The aim is to find, among 12 crystals of space group Cm that contain carbon, one with a density of 4.73 g/cm³ (tolerance 0.30 g/cm³). Each candidate is calculated in turn with PBEsol in SIESTA 5.4.2.

Mean atomic mass is available for all candidates beforehand:

| candidate | mean atomic mass (u) |
|---|---|
| Ta2V3CN4 | 58.28 |
| ZrHf5C5N | 88.14 |
| Ti3Ta2CN4 | 57.35 |
| Si7C | 26.08 |
| Si2GeC | 35.20 |
| Si3Ge3SnC | 54.11 |
| Si3GeSnC3 | 38.95 |
| ZrHf5C3N3 | 88.48 |
| Sb6C5O5 | 54.41 |
| Hf3Nb4C3N4 | 71.37 |
| Mo3Si3C5 | 39.29 |
| GeC | 42.32 |

Among crystals of space group Cm that contain carbon, a higher mean atomic mass has mostly gone with a higher density in earlier results, so the search uses that.

The calculated density of Ti3Ta2CN4, the first candidate, is 9.30 g/cm³. Since the value is too high, a lower mean atomic mass is needed. Si7C, with 26.08 u, gives 2.42 g/cm³. From a straight-line estimate the target should lie at a mean atomic mass of about 36.58 u. Next is Si2GeC (35.20 u), giving 3.89 g/cm³. A straight line through the last two results puts the target at a mean atomic mass of about 40.41 u. The closest remaining candidate is Mo3Si3C5 (39.29 u), which gives 6.38 g/cm³. A linear estimate through the last two runs gives about 36.58 u in mean atomic mass. The closest candidate not yet run is Si3GeSnC3, at 38.95 u. It gives 4.63 g/cm³. That is close enough to 4.73 g/cm³ to be within the tolerance, so this crystal is the one sought.